**Finding the biaxial strain in the (001) plane at which YRe2SiC (Cmcm) attains a chosen volume per atom**

This section concerns the biaxial strain in the (001) plane needed for the volume per atom of YRe2SiC (Cmcm) to reach 16.00 Å³, within a tolerance of 0.02 Å³. I ran SevenNet-0 calculations in SevenNet at successive settings. Calculations can be carried out only at the following settings: -2, -1, 0, +1 and +2 %.

I began at 0 % and obtained 15.75 Å³. It is known that stretching a crystal usually gives it more volume. As my value so far was too low, I moved to +1 %, where the calculation gave 15.87 Å³.

The last two runs, joined by a straight line, point to about +2.1 %. At +2 %, the closest available setting, I obtained 15.99 Å³. This lies within the tolerance around the target of 16.00 Å³, so I ended the search after three runs.